In this example, the question is which of 12 crystals that contain carbon has a bulk modulus of 216.92 GPa, within 8.00 GPa. We calculate the bulk modulus for one candidate at a time, using PET-OMat-S in UPET. Here is the formation energy of every candidate, taken from earlier calculations:

| candidate | formation energy (eV/atom) |
|---|---|
| Hf2NbCN2 (P3m1) | -1.37 |
| Ta2MoC3 (I4/mmm) | -0.39 |
| V4WCN4 (P3m1) | -0.89 |
| Hf2Nb4C3 (C2/m) | -0.55 |
| Hf3W3CN5 (P3m1) | -0.80 |
| GePb3C2 (Cm) | 1.13 |
| HfNb5C5 (Cm) | -0.67 |
| Si7C5 (Cm) | 0.46 |
| Ta2NbC3 (Immm) | -0.60 |
| ZrMoCN (P3m1) | -0.75 |
| Cr3CN2 (Immm) | -0.23 |
| Si6SnC7 (R3m) | -0.03 |

What do earlier results for crystals that contain carbon tell us? Mostly, a higher formation energy goes together with a lower bulk modulus, and we will let this guide the choice.

To start, we calculate V4WCN4 and obtain 335.13 GPa. Because the result is too high, we choose Si6SnC7, whose formation energy of -0.03 eV/atom is higher. Its result is 186.21 GPa. From the last two results, a linear estimate points to a formation energy of roughly -0.21 eV/atom. We try Cr3CN2, whose formation energy of -0.23 eV/atom is nearest, and obtain 174.64 GPa. This time the rule of thumb did not hold: Cr3CN2 took us further from the target. Clearly the formation energy is not the only factor, so we go on. Because the result is too low, we choose Hf2Nb4C3, whose formation energy of -0.55 eV/atom is lower. Its result is 173.69 GPa. Here Hf2Nb4C3 breaks the rule of thumb, since its result lies further from the target. This shows that formation energy is not everything, so we keep searching. Because the result is too low, we choose Hf3W3CN5, whose formation energy of -0.80 eV/atom is lower. Its result is 292.99 GPa. A straight line through the last two results puts the target at a formation energy of about -0.64 eV/atom. Among the crystals left, HfNb5C5 comes nearest (-0.67 eV/atom), and it gives 221.50 GPa. This is the crystal we were looking for, so the search is finished.